# Finding the biaxial strain in the (0001) plane that gives SiGe7 (P3m1) the wanted mean nearest-neighbour distance

Goal: find the biaxial strain in the (0001) plane at which the mean nearest-neighbour distance of SiGe7 (P3m1) is 2.429 Å, give or take 0.001 Å. The calculations are done with Tersoff in LAMMPS. Runs can only be done at the following settings: 0, +1, +2 and +3 %.

We start at +1 % and get 2.438 Å. We know that stretching a crystal usually moves its atoms apart. With the current value too high, that points toward 0 %, which comes out at 2.429 Å. This is close enough to the target of 2.429 Å, which ends the search after two runs.